The question addressed here is at which biaxial strain in the (010) plane the minimum direct gap of Bi2O3 (P2_1/c) comes to 2.469 eV within 0.008 eV. Calculations with AM05 in SIESTA 5.4.2 provide the answer. The geometries used here come from an earlier relaxation with r2SCAN. Runs can be carried out at -3, -1.5, 0, +1.5 and +3 %, and at no other setting.

A first calculation at 0 % yields 2.450 eV. To learn which way to move from a value below the target, a second calculation is carried out at -3 %. It gives 2.347 eV. Because the previous step led away from the target, the setting is changed to +1.5 %, on the opposite side. The result is 2.492 eV. The search concludes without success. The target of 2.469 eV lies between the values for the adjacent settings 0 % and +1.5 %, and both miss it by more than the tolerance. The closer value, 2.450 eV, belongs to 0 %. A linear estimate puts the required setting at about +0.7 %.